The aim is to find the biaxial strain in the (0001) plane at which ZrHfS4 (P-3m1) has a band gap of 0.792 eV, within 0.010 eV. Each run is a PBE+D3(BJ) calculation in VASP. Calculations are limited to -2.4, -1.2, 0, +1.2 and +2.4 %.

The first run, at 0 %, gives 0.703 eV. This is below the target. One run does not show which way to go, so a second run is made at -2.4 %. It gives 0.550 eV. The last two results, joined by a straight line, reach the target at about +1.4 %. At +1.2 %, the nearest available setting, the result is 0.762 eV. Not yet far enough. The search continues to +2.4 %, where the result is 0.817 eV. Result: no setting within tolerance. Best available is +2.4 % at 0.817 eV. The target of 0.792 eV falls between +1.2 % and +2.4 %, and a linear fit between them gives about +1.9 %.